A search for ionisation energy among films with (100) faces

Among 11 films with (100) faces, which one reaches an ionisation energy of 4.451 eV, within 0.200 eV? Calculations with PBE in VASP go through them one at a time. From previous calculations, the band gap of every candidate is known. The table lists them.

| candidate | crystal structure | film | band gap (eV) |
|---|---|---|---|
| CsRbGa2S4(100) | C2 | 14.1 Å | 2.73 |
| Cs2Se3(100) | Cmc2_1 | 16.2 Å | 0.87 |
| LaAl2BiO6(100) | I-42m | 10.7 Å | 2.60 |
| CsVAs2Te7(100) | C2 | 5.3 Å | 0.28 |
| MgZnF4(100) | Cmmm | 6.7 Å | 4.34 |
| MgCd3HgTe5(100) | Imm2 | 9.4 Å | 1.20 |
| HfTiO4(100) | C2/m | 18.3 Å | 2.23 |
| WO3(100) | P4/ncc | 13.4 Å | 1.05 |
| BaClF(100) | P4/nmm | 4.4 Å | 5.62 |
| AlB2N3(100) | I-4m2 | 5.4 Å | 2.16 |
| SiSn(100) | Pmm2 | 10.7 Å, H-capped | 0.84 |

In earlier results for films with (100) faces, a higher ionisation energy mostly came with a larger band gap, so the band gap serves as a guide.

For the first candidate, CsRbGa2S4(100), the calculated ionisation energy is 5.013 eV. Above target. Next is AlB2N3(100), chosen for its smaller band gap (2.16 eV), and it gives 5.732 eV. Against the rule of thumb, AlB2N3(100) took the result further from the target. Clearly band gap is not the whole story, and we continue. To bring the result down, we take a crystal with a smaller band gap, namely Cs2Se3(100) at 0.87 eV. Its result is 4.392 eV. This crystal meets the target, so the search is done.